I look for the biaxial strain in the (001) plane at which the volume per atom of IrRe3 (I4/mmm) comes to 14.766 Å³, within 0.030 Å³, using PBE in SIESTA. I could only run the calculations at -2, -1, 0, +1 and +2 %.

The first run, at +2 %, gives 15.078 Å³. So far the result is too high, and stretching a crystal usually gives it more volume. I therefore tried 0 % next and got 14.763 Å³. With this, the search is done. The result is within the tolerance, and it took two runs.